For AlCo3C (Pm-3m), the shear strain between [110] and [001] is sought at which the mean nearest-neighbour distance equals 1.9858 Å within 0.0005 Å. The search uses PBEsol as implemented in VASP. The available runs are restricted to 0, +1.5, +3 and +4.5 %.

Starting at +1.5 % yields 1.9895 Å. The value is too high. With only one point there is no indication of direction, so a second run follows at +3 %, giving 1.9868 Å.

The step helped but fell short, and so +4.5 %, beyond it, is tried next. It gives 1.9842 Å. The search ends without a match. Settings +3 % and +4.5 % are neighbours, and their results bracket the target of 1.9858 Å, yet both fall outside the tolerance. Of the two, +3 % comes closest, with 1.9868 Å, and linear interpolation puts the target at roughly +3.6 %.